# Setting the biaxial strain in the (001) plane to reach a chosen volume per atom in FePd3 (Cu3Au type)

For FePd3 (Cu3Au type), we search for the biaxial strain in the (001) plane that brings the volume per atom to 14.13 Å³. A result within 0.01 Å³ counts as a match. The method is MEAM, and the program is LAMMPS 22 Jul 2025. The runs are limited to -1.2, 0, +1.2 and +2.4 %.

At +2.4 %, the first run gives 14.41 Å³. The value so far is too high. We know that stretching a crystal usually gives it more volume. So the next run used 0 %. It gave 14.23 Å³.

The last two runs give a linear estimate of about −1.3 %. The nearest available setting is −1.2 %. It gives 14.13 Å³. That is close enough to the target of 14.13 Å³. The search stops here.